The aim is to find which of 11 films that contain sulfur has an electron affinity of 3.158 eV, within 0.050 eV, calculating one candidate at a time with PBE0@PBE in GPAW. These results rest on structures relaxed earlier with r2SCAN.

From earlier calculations, band gap is already known for each candidate:

```
candidate	crystal structure	film	band gap (eV)
PbSbS2Br(100)	C2/m	6.8 Å	1.87
Zn2BeSeS2(010)	Imm2	22.2 Å	4.43
Ag3PS4(100)	Pmn2_1	11.3 Å	3.64
KBiS2(11-20)	R-3m	10.2 Å	2.49
Cd2HgTe2S(010)	Imm2	4.5 Å	2.89
La2SO2(10-11)	P-3m1	6.2 Å	5.11
ZnS(110)	zinc blende	11.4 Å	4.28
Cd2HgS3(11-20)	P3m1	6.2 Å	2.99
BiSI(010)	Pnma	6.3 Å	3.07
BPS4(100)	I-4	10.6 Å	3.87
Ga2SeS(100)	Pmn2_1	9.3 Å	2.52
```

Guiding the choice is a rule from earlier results for films that contain sulfur: as band gap rises, electron affinity mostly falls. The first candidate is Zn2BeSeS2(010), with an electron affinity of 2.490 eV. Too low. Next is Ag3PS4(100), whose band gap of 3.64 eV is smaller, with a result of 3.162 eV. Here the result is within the tolerance around the target 3.158 eV, so this is the crystal sought.